The transverse strain of Cr2CdSe4 (spinel) is to be brought to 0.3 %, within 0.1 %, by adjusting the strain along [111] under uniaxial stress. Each run is a PBE calculation in VASP 6.6.1. Calculations are available at the following settings only: -2, -1, +1 and +2 %.

The first calculation, at -2 %, yields 0.6 %. Given that a crystal that is stretched in one direction usually shrinks across it, a value that is too high points towards +1 %. The run at that setting gives -0.3 %. Drawing a straight line through the two latest results gives roughly -1.0 %. The run is made at -1 %, the nearest available, and returns 0.3 %. The result meets the target within the tolerance, and the search stops here, after three runs.